Which of 15 crystals that contain lithium reaches a Drude plasma energy of 6.920 eV within 0.100 eV? We answer this by calculating each candidate in turn with PBEsol in VASP. Each candidate already has a calculated Fermi velocity, shown in the table.

```
candidate             mean Fermi velocity (×10⁵ m/s)
LiPd3 (Cu3Au type)                               3.3
LiAl2Ir (Heusler)                                7.8
LiInPt2 (P4/mmm)                                 8.1
Li2Pb (antifluorite)                             6.7
LiGa2Ru (Heusler)                                7.2
SrLiO2 (P4/mmm)                                  2.4
LiAlAg2 (Heusler)                               12.2
LiZr (CsCl type)                                 3.3
Li2Ag (P6/mmm)                                   7.8
Li2MgIn (Heusler)                               10.1
Li2AgSn (F-43m)                                 10.2
Li2InAg (F-43m)                                 10.4
LiPd (WC type)                                   7.5
Li2AuSn (F-43m)                                 10.6
LiIn2Ir (Heusler)                                9.0
```

Earlier results for crystals that contain lithium show that those with a higher Fermi velocity mostly have a higher Drude plasma energy. This guides the choice of candidates.

The first candidate is Li2Ag, and its Drude plasma energy comes out as 6.528 eV.

The value falls short, so we move to LiIn2Ir, with a higher Fermi velocity of 9.0 ×10⁵ m/s. It returns 6.929 eV.

This crystal meets 6.920 eV, and the search concludes.